**Setting the volume per atom of Cu4SnAs10 (R3m) by varying the strain along [0001] under uniaxial stress**

The volume per atom of Cu4SnAs10 (R3m) depends on the strain along [0001] under uniaxial stress. Runs with PBE in GPAW 26.7.0 are used to find where it comes to 22.932 Å³, within 0.010 Å³. Runs can only be done at -1.5, -1, -0.5 and 0 %. Nothing in between is available.

The first run, at -1.5 %, gives 22.827 Å³. The value so far is too low. Since stretching a crystal usually gives it more volume, the next run moves to -1 %, which gives 22.926 Å³. The search ends at -1 %, where the value of 22.926 Å³ meets the target of 22.932 Å³.